Take InSb (zinc blende). Which shear strain ε_xy gives it an energy above the undeformed crystal of 1.1 meV/atom, to within 0.2 meV/atom? We'll find out by running r2SCAN in the unnamed code. Runs are possible at +0.29, +0.57, +0.86, +1.14, +1.43, +1.71 and +2 %. That's the full list.

The first run is at +1.43 %, and it gives 2.6 meV/atom. Right now we are too high. Here is the physics: the energy rises as the crystal is deformed further. That points to +0.86 %. The result is 1.0 meV/atom. That is within the tolerance. We stop here.